## Finding the pressure that gives TiGe2O6 (C222) a set mean nearest-neighbour distance

Find, with rigid-ion Morse in LAMMPS, the pressure that gives TiGe2O6 (C222) a mean nearest-neighbour distance of 1.6941 Å within 0.0010 Å. Runs can be made at 0, 2.5, 5 and 7.5 GPa only.

A first run at 0 GPa yields 1.7220 Å. Pressure usually brings the atoms closer together. With the value too high, the search moves to 5 GPa, which gives 1.7024 Å. A linear estimate puts the target at about 7.1 GPa, so 7.5 GPa is next and gives 1.6942 Å. This lies within the tolerance. Done after three runs.